Using LAMMPS with MEAM, we search for the share of Ni replaced by Pt at which Ni (fcc) reaches a mean nearest-neighbour distance of 2.561 Å, within 0.010 Å. Calculations are available only at the following settings: 0, 25, 50, 75 and 100 %.

We start at 0 % and obtain 2.490 Å.

Since the first run already sat at one end of the range of settings and its value was too low, the remaining candidates all lie on one side of it. Of these, 50 % comes next, and it gives 2.622 Å.

From a straight line through the two most recent results, the target lies at about 27 %. So the next run is at 25 %, the nearest available setting. It gives 2.567 Å.

With this, the target of 2.561 Å is met within the tolerance, and the search is complete.